Which pressure gives TaNbW2 (F-43m) the wanted density

This search sought the pressure giving TaNbW2 (F-43m) a density of 16.219 g/cm³, within 0.040 g/cm³. All runs used r2SCAN with VASP 6.6.1. Runs were possible only at 0, 3, 6 and 12 GPa.

Run 1 was made at 0 GPa and gave 15.859 g/cm³. The value so far was too low. Since pressure raises the density, the next run used 6 GPa, which gave 16.222 g/cm³.

This met the target: at 6 GPa the result was 16.222 g/cm³, after two runs. An interpolation between the runs placed an exact value of 16.219 g/cm³ at about 5.95 GPa.